## Finding a crystal with a set minimum direct gap among crystals of four elements

Task: among 11 crystals of four elements, find one with a minimum direct gap of 0.86 eV ± 0.10 eV. Each candidate is calculated separately with PBE in Quantum ESPRESSO. Previous calculations provide the mean nearest-neighbour distance for each candidate, shown in the table.

```
candidate,mean nearest-neighbour distance (Å)
Al3GaSb2As2 (Amm2),2.5587
Y2ScInN4 (I-4m2),2.3305
MgIn2SiO6 (P-6m2),1.9204
Zr2TiPb3O9 (Cm),2.0774
CsTlHBr (P4mm),2.7796
Sc2AlBiO6 (R32),1.9662
GaIn2BiO6 (R3),2.1033
SnPb2Se2S (P3m1),2.9929
Al2Ga4Sb3P3 (Pmm2),2.4911
CsLiSO4 (P6_3),1.8049
TiCd2GeO6 (R3),1.9756
```

The mean nearest-neighbour distance serves as a guide here, since earlier results for crystals of four elements show that a larger mean nearest-neighbour distance mostly comes with a smaller minimum direct gap. First run: TiCd2GeO6, giving 2.33 eV. Above the target. Next is Y2ScInN4, whose mean nearest-neighbour distance is larger at 2.3305 Å, with a result of 0.84 eV. This crystal matches the target value 0.86 eV, so the search stops after two runs.